Identifying a crystal with a prescribed ionisation energy among films that contain nitrogen

We searched among 10 films that contain nitrogen for one with an ionisation energy of 6.168 eV, within 0.080 eV, calculating the ionisation energy with HSE06@PBE in GPAW for one candidate at a time. The structures entering the calculations were taken from an earlier relaxation with PBEsol. For each candidate, the band gap obtained in earlier calculations is given in the table below.

```json
[
  {"candidate": "In2PN(110)", "crystal structure": "–", "film": "8 Å, N at the surface", "band gap (eV)": 0.28},
  {"candidate": "Ga4InN5(10-10)", "crystal structure": "–", "film": "14 Å, In at the surface", "band gap (eV)": 1.58},
  {"candidate": "In5P3N2(110)", "crystal structure": "–", "film": "10 Å, N at the surface", "band gap (eV)": 0.18},
  {"candidate": "AlN(10-10)", "crystal structure": "wurtzite", "film": "16.2 Å", "band gap (eV)": 4.00},
  {"candidate": "AlAsN2O(010)", "crystal structure": "Cc", "film": "8.7 Å", "band gap (eV)": 3.56},
  {"candidate": "Ca2HN(11-20)", "crystal structure": "P-3m1", "film": "10.4 Å", "band gap (eV)": 1.73},
  {"candidate": "Al3GaIn2N6(10-10)", "crystal structure": "–", "film": "9 Å, In at the surface", "band gap (eV)": 2.09},
  {"candidate": "GaNO4(100)", "crystal structure": "I-4", "film": "4.5 Å", "band gap (eV)": 5.25},
  {"candidate": "InAlN2(110)", "crystal structure": "I-42d", "film": "10.0 Å", "band gap (eV)": 2.09},
  {"candidate": "ZnGeN2(010)", "crystal structure": "Pna2_1", "film": "9.6 Å", "band gap (eV)": 3.00}
]
```

For films that contain nitrogen, a larger band gap has mostly been found alongside a higher ionisation energy in earlier results, which informed the order in which candidates were examined. We began with In5P3N2(110), for which the calculation yields 5.226 eV. The value falls short of the target, and we therefore selected Ga4InN5(10-10), whose band gap of 1.58 eV is larger. Its calculation gives 5.563 eV. Going by a linear estimate through the last two results, the target lies at a band gap near 4.09 eV. Among the remaining crystals, AlN(10-10) is closest with 4.00 eV, and it gives 6.586 eV. A straight line through the last two results puts the target at a band gap of about 3.01 eV. Of the candidates left, ZnGeN2(010) comes nearest, with 3.00 eV. It gives 6.968 eV. Unexpectedly in light of the rule of thumb, ZnGeN2(010) brings the value further from the target, implying that more than the band gap is involved. We then continued the search. As the value lies above the target, the search continued with InAlN2(110), which has a smaller band gap of 2.09 eV and gives 6.151 eV. This candidate is accordingly the crystal in question, which brought the search to an end.